Objective: find the pressure at which the density of AlB2N3 (Cm) reaches 2.94 g/cm³, within 0.01 g/cm³. Method: LDA calculations in CP2K. Runs are available only at the following settings: 0, 3, 6 and 12 GPa.

The first run, at 6 GPa, gives 2.99 g/cm³. Pressure raises the density. With the value too high, this points to 0 GPa as the next setting. Result: 2.88 g/cm³. From a straight line through the two latest results, the target falls at roughly 3.3 GPa. The closest available setting is 3 GPa. It yields 2.94 g/cm³. This is within tolerance of the target, and the search ends.